# Finding the shear strain between [100] and [001] that gives Ga4P3N (P-4m2) a chosen minimum direct gap

Our goal: tune the shear strain between [100] and [001] until the minimum direct gap of Ga4P3N (P-4m2) comes to 1.908 eV, to within 0.006 eV. Each run is a PBE0@PBE calculation done in GPAW. Before any of this, the structures had already been relaxed with PBE. Keep in mind that runs are possible only at 0, +2.25, +4.5 and +6.75 %, and at no other setting.

The first run is at 0 %, and it gives 1.921 eV.

Starting at the edge of the available settings gave a value above what we want. Nothing lies past that edge, so the search can only continue inward, with +4.5 %. That run gives 1.858 eV.

We know the answer lies somewhere between 0 % and +4.5 %. So we pick +2.25 % in that range and get 1.905 eV.

That falls within the tolerance, so we are done.